Which strain along [111] under uniaxial stress gives TaFePb2O6 (Fm-3m) a density of 9.60 g/cm³? A result within 0.01 g/cm³ counts as a hit. Runs are made with r2SCAN in VASP. The runs are limited to 0, +1, +2 and +3 %.

We begin with 0 %. This gives 9.68 g/cm³.

So far the result is too high. Since stretching a crystal usually lowers its density, we move to +2 %. The result is 9.60 g/cm³. This value is close enough to the target. No further runs are needed.